This section determines the biaxial strain in the (001) plane at which AlP (zinc blende) has a minimum direct gap of 3.15 eV, within 0.02 eV, using PBE in SIESTA. At present, runs can be set up at -2, -1, 0, +1 and +2 % only.

A first run at −2 % results in 3.28 eV.

Because the opening run already used the outermost setting and came out too high, the search could move in one direction only. The next run used 0 %, with the result 3.15 eV.

That is close enough to 3.15 eV, so the search stops after two runs.